**The volume per atom of crystals of space group Pa-3: locating a target value**

The question to be answered is which of 14 crystals of space group Pa-3 has a volume per atom of 26.9 Å³, within 0.7 Å³. The volume per atom is calculated for one candidate at a time with PBE in SIESTA.

The search is guided by the mean atomic mass, which is known for each candidate and given in the table below.

| candidate | mean atomic mass (u) |
|---|---|
| AlHO2 | 15 |
| PtBi2 | 204 |
| PtAs2 | 115 |
| PdAs2 | 85 |
| PtSb2 | 146 |
| CoS2 | 41 |
| CdP2 | 58 |
| CoSe2 | 72 |
| HfO2 | 70 |
| MgH2 | 9 |
| HgSe2 | 120 |
| AgAs2 | 86 |
| PtP2 | 86 |
| RuO2 | 44 |

The selection is guided by earlier results for crystals of space group Pa-3, in which a higher mean atomic mass mostly accompanies a larger volume per atom.

The search is begun with HfO2, for which 11.7 Å³ is obtained.

A value below the target calls for a crystal with a higher mean atomic mass. The choice falls on PtBi2 (204 u), which yields 27.1 Å³.

This result is within the tolerance of the target, so the search among the crystals is complete.